# A target elastic constant C11 among crystals of four elements

Which of the 12 crystals of four elements has an elastic constant C11 of 312.3 GPa, within 10.0 GPa? We calculate the elastic constant C11 of one candidate after another with SevenNet-l3i5 in SevenNet 0.13.0.

From earlier calculations, the volume per atom of each candidate is already known, and the values are listed below.

| candidate | volume per atom (Å³) |
|---|---|
| TaNbSiC (R3m) | 14.1 |
| TiAlGa2O6 (R3) | 10.0 |
| Zr2TiN2O (I4/mmm) | 11.5 |
| SrCoNiAs2 (I-4m2) | 18.2 |
| Al6CoNiRu (P3m1) | 15.5 |
| LiNb4O5F (P4/mmm) | 13.3 |
| Ta5AlSiC3 (R3m) | 13.6 |
| TiAlPtRu (P4mm) | 14.9 |
| YCd4AsO4 (P4/mmm) | 17.3 |
| ZnPbTeSe (P3m1) | 33.2 |
| TiSi2SnO8 (I-4m2) | 10.5 |
| LiMn4CuS8 (F-43m) | 16.6 |

To decide which candidate to try, we rely on earlier results for crystals of four elements, in which those with a larger volume per atom mostly have a lower elastic constant C11. Beginning with SrCoNiAs2, we find an elastic constant C11 of 141.3 GPa. The result is too low, so we pick TiAlGa2O6, which has a smaller volume per atom of 10.0 Å³. Its calculation gives 349.8 GPa. The linear estimate from the last two results is a volume per atom of roughly 11.5 Å³. Among those left, Zr2TiN2O, at 11.5 Å³, is nearest, and its calculation gives 315.2 GPa. We have therefore found the crystal in question and can stop here.